For Si11GeN16 (P1) I look for the strain along [001] under uniaxial stress that brings the volume per atom to 10.726 Å³, give or take 0.010 Å³, using PBEsol in VASP 6.6.1. My calculations are restricted to -2, -1, 0, +1 and +2 %, so the answer has to come from those runs.

First run at 0 %: 10.672 Å³. The last result is too low, and stretching a crystal usually gives it more volume. I therefore chose +2 % as the next setting. Result: 10.775 Å³. From a straight line through the last two runs the target should lie at about +1.0 %. At +1 %, the closest I can use, I get 10.724 Å³. That is within the tolerance. At +1 % the value is 10.724 Å³, reached after three runs.